The aim is to find, among 11 crystals that contain lithium, one with an electronic permittivity of 5.37, within a tolerance of 0.07. The calculations use LDA in VASP and are done one candidate at a time.

For each candidate, the band gap from earlier calculations is as follows.

| candidate | structure | band gap (eV) |
|---|---|---|
| LiScO2 | P6_3/mmc | 3.84 |
| Li3N | P6_3/mmc | 1.16 |
| KLi2BN2 | I4/mmm | 3.47 |
| Li3ICl2 | I4/mmm | 4.47 |
| Li2TiMoO6 | R-3 | 1.72 |
| NaLiTa2O6 | Cmmm | 2.27 |
| Li2ICl | R-3m | 3.15 |
| LiSi2N3 | Cmc2_1 | 4.97 |
| Li3PSe2S2 | Fmm2 | 2.19 |
| Na5Li3Te4 | P-43m | 2.39 |
| BaLiH3 | cubic perovskite | 2.13 |

Among crystals that contain lithium, a larger band gap has mostly gone with a lower electronic permittivity in earlier results. We use this to pick the next candidate. We start with LiScO2. Its electronic permittivity is 3.79. The value lies below the target. The next candidate, Na5Li3Te4, has a smaller band gap of 2.39 eV and yields 4.61. Too low. Moving to a smaller band gap, the search takes Li2TiMoO6, at 1.72 eV, which returns 8.18. A straight line through the two latest results meets the target at a band gap of about 2.25 eV, so the next candidate is NaLiTa2O6, at 2.27 eV. It yields 5.44. This crystal is the one the search was for. It took four runs to find it.